Here is how I looked for the strain along [001] under uniaxial stress that brings the maximum zone-centre phonon frequency without LO shift of FeSi (P2_13) to 245.9 cm⁻¹, within 2.0 cm⁻¹. All runs used CHGNet 0.3.0 in the chgnet package. For the setting itself, the options are limited to 0, +0.8, +1.6 and +2.4 %.

Starting at 0 %, the calculation gave 216.4 cm⁻¹.

Because the starting run was at the edge of the settings and fell short, the candidates narrowed to one side. Running +0.8 % gave 231.2 cm⁻¹.

A straight line through the last two runs reaches the target at about +1.59 %. The nearest setting available is +1.6 %, which gave 245.6 cm⁻¹.

Since that falls inside the tolerance, no further runs were needed. In total it took three runs.